The target is a volume per atom of 18.17 Å³ ± 0.01 Å³ for MgGaAu2 (P6_3/mmc). The biaxial strain in the (11-20) plane is varied, and each setting is evaluated with PBEsol in GPAW 26.7.0. Calculations are available only at 0, +0.5, +1 and +1.5 %.

The search was started at 0 %, where a value of 18.00 Å³ was obtained. Because stretching a crystal usually gives it more volume, a result that is too low indicates on which side the next setting lies. +0.5 % was therefore run, giving 18.09 Å³. From a straight line through the last two points, the target is expected at approximately +0.94 %, so the nearest available setting, +1 %, was used next, giving 18.17 Å³. The target is thus reached at +1 %, with 18.17 Å³, after three runs.